**Mean nearest-neighbour distance of Ga3In2As5 (Imm2) as a function of biaxial strain in the (001) plane**

The task is to find the biaxial strain in the (001) plane at which Ga3In2As5 (Imm2) has a mean nearest-neighbour distance of 2.520 Å, within 0.001 Å. The runs use WC in SIESTA 5.4.2. The calculations can be done at 0, +1, +2 and +3 % and at no other setting.

The search begins at 0 %, with a result of 2.505 Å. Because stretching a crystal usually moves its atoms apart and the current value is too low, the next setting to try is +2 %. This yields 2.520 Å. At +2 % the value is 2.520 Å. The target is met after two runs.